The goal is to find, among 8 crystals of space group P2_1/c, one with a band gap of 4.52 eV to within 0.20 eV. We compute the band gap candidate by candidate, using HSE03 in VASP. One thing to keep in mind is that the structures were relaxed beforehand with a different method, r2SCAN. The table gives the mean atomic mass for all the candidates, known beforehand.

| candidate | mean atomic mass (u) |
|---|---|
| LaLuAl2O6 | 46 |
| LuYAl2O6 | 41 |
| K6Si2O7 | 27 |
| Ag2Te | 114 |
| ScOF | 27 |
| NiPtAs4 | 92 |
| K2SnI6 | 106 |
| LuScAl2O6 | 37 |

Because earlier results for crystals of space group P2_1/c show a higher mean atomic mass mostly paired with a smaller band gap, the mean atomic mass guides which candidate to try.

First up is LuYAl2O6, at 4.29 eV. Below the target. Next is K6Si2O7, whose mean atomic mass is lower at 27 u, giving 4.99 eV. If the change between the last two results were linear, the target would sit at a mean atomic mass of about 36 u. Among those left, LuScAl2O6 is closest at 37 u. It gives 4.50 eV. This is the crystal that meets 4.52 eV, and we stop.